### Picking one of the crystals of space group Amm2 by its density

Our question: which of 12 crystals of space group Amm2 has a density of 5.205 g/cm³, within 0.300 g/cm³? We calculate the density for one candidate at a time, with PBEsol in Quantum ESPRESSO 7.5.

The mean atomic mass needs no new calculation. Here are the known values for all candidates.

<table>
<tr><th>candidate</th><th>mean atomic mass (u)</th></tr>
<tr><td>VPbH8</td><td>26.62</td></tr>
<tr><td>KTi2AlO6</td><td>25.78</td></tr>
<tr><td>CoNi2Pd3</td><td>82.60</td></tr>
<tr><td>Li2TaNbO6</td><td>38.37</td></tr>
<tr><td>TaW2O8</td><td>61.51</td></tr>
<tr><td>BaSrRu2O6</td><td>52.31</td></tr>
<tr><td>SnH5CN2Cl3</td><td>22.51</td></tr>
<tr><td>BaSrZr2O6</td><td>50.34</td></tr>
<tr><td>SiPbH8</td><td>24.33</td></tr>
<tr><td>Hf3Ti5N4</td><td>69.24</td></tr>
<tr><td>Au2GeCO</td><td>98.92</td></tr>
<tr><td>MgZnO2</td><td>30.42</td></tr>
</table>

For crystals of space group Amm2, past results show a trend. When the mean atomic mass is higher, the density is mostly higher as well. We let this guide the search. The first candidate is SiPbH8. Its density comes out at 4.373 g/cm³. With the result below the target, the search moved to VPbH8, whose mean atomic mass is higher at 26.62 u, and obtained 5.300 g/cm³. This crystal is the one we were looking for.